**A target electronic permittivity among crystals that contain silicon**

Using the unnamed code with PBEsol, electronic permittivity is calculated candidate by candidate to find which of 11 crystals that contain silicon reaches 4.28 within 0.10.

From earlier calculations, the band gap of every candidate is already known and is given in the following table.

| candidate | structure | band gap (eV) |
|---|---|---|
| Sr2SiGeN4 | I-4 | 3.4 |
| Si5GeN8 | I-4 | 3.6 |
| Si2Ge3SnN8 | C2 | 1.9 |
| Sr2HfSiO6 | Fm-3m | 4.3 |
| SiO2 | C222_1 | 5.6 |
| Li2HgSiSe4 | I-42m | 1.2 |
| HfSiS4 | I4_1/amd | 1.6 |
| Li2ZnSiSe2S2 | C2 | 2.2 |
| SiN | Pnnm | 1.5 |
| Hf3SiO8 | Immm | 2.7 |
| Si3N4 | P31c | 4.6 |

Guided by earlier results for crystals that contain silicon, in which a larger band gap mostly accompanies a lower electronic permittivity, the search picks candidates accordingly.

1. The calculation for Si5GeN8 comes first and returns 4.90.
2. A larger band gap is needed, and Sr2HfSiO6 (4.3 eV) is calculated next, returning 4.28.

The result matches the target of 4.28, so this crystal is the one sought.